Which of 9 point defects in crystals that contain zirconium has a defect formation energy of 2.53 eV, within 0.10 eV? The defect formation energy is calculated for one candidate at a time, with PBE in the unnamed code. The outward shift of the neighbours of every candidate is known from earlier calculations. Here they are.

```
candidate   crystal structure                                               defect  mean outward shift of neighbours (Å)
ZrHfBe10               P6/mmm           Be vacancy (site 3 of 3), cell of 35 atoms                                  0.02
ZrHf2CN2                 P3m1                  Hf-on-Zr antisite, cell of 24 atoms                                 -0.02
Zr8CN7                   C2/m           Zr vacancy (site 4 of 4), cell of 31 atoms                                  0.10
Zr2Hf2NbN5                R3m  N vacancy (next to 3 Nb and 3 Zr), cell of 39 atoms                                  0.01
ZrHf                  WC type                  Hf-on-Zr antisite, cell of 36 atoms                                 -0.01
Zr3Au                   Pm-3n                         Zr vacancy, cell of 31 atoms                                 -0.04
ZrSi2                    Cmcm                         Zr vacancy, cell of 29 atoms                                 -0.12
Zr3N4                   Fd-3m                          N vacancy, cell of 27 atoms                                  0.09
ZrTiPb2O6                Pmm2  O vacancy (next to 1 Ti and 1 Zr), cell of 29 atoms                                  0.07
```

Earlier results for point defects in crystals that contain zirconium show a trend. Those with a larger outward shift of the neighbours mostly have a higher defect formation energy. This guides the choice. The first candidate is the Zr vacancy in Zr8CN7. Its defect formation energy comes out at 3.09 eV. That is too high. So a crystal with a smaller outward shift of the neighbours comes next: the N vacancy in Zr3N4, whose outward shift of the neighbours is 0.09 Å. It gives 3.01 eV. Above target, so the search turns to a smaller outward shift of the neighbours. The Be vacancy in ZrHfBe10 has 0.02 Å and gives 2.50 eV. It meets the tolerance. This crystal is the answer, found after three runs.